# Which share of K replaced by Li gives K (bcc) the lattice parameter a we want?

I want the lattice parameter a of K (bcc) to come to 3.44 Å, within 0.07 Å, and I search for the share of K replaced by Li that achieves this with PBEsol calculations in VASP. Runs are available at 25, 50, 75 and 100 % and at no other setting.

I begin with 75 %, which yields 4.00 Å.

The value is above the target. With a single run I cannot tell the direction, so I try 25 % next and get 4.82 Å.

I went in the wrong direction. The next run is at 100 %, on the other side, and it yields 3.43 Å.

This meets the target of 3.44 Å within the tolerance, and the search stops.